Tuning the volume per atom of ZrAl3 (I4/mmm) by share of Zr replaced by Hf

For ZrAl3 (I4/mmm), the volume per atom should reach 17.19 Å³, give or take 0.01 Å³. The setting varied is the share of Zr replaced by Hf, and each run uses MACE-MPA-0 in MACE. Runs are available only at the following settings: 0, 25, 50, 75 and 100 %.

The first calculation is done at 25 % and comes out at 17.11 Å³. The value is below the target, and a single run cannot tell the direction. A second run at 0 % gives 17.19 Å³. This result is close enough to the target of 17.19 Å³, and the search stops after two runs.